Let's find the strain along [111] under uniaxial stress at which the band gap of ZnS (zinc blende) hits 2.15 eV, within 0.01 eV. We use GPAW with PBE for each run. Before any of this, the structures had already been relaxed with PBEsol. The settings we can run are 0, +0.8, +1.6 and +2.4 %, and those are the only ones available to us.

The first run is at 0 %, and it gives 2.23 eV. Starting at the edge of the available settings gave a value above what we want. Nothing lies past that edge, so the search can only continue inward, with +1.6 %. That run gives 2.15 eV. That is within the tolerance, and the search stops after two runs.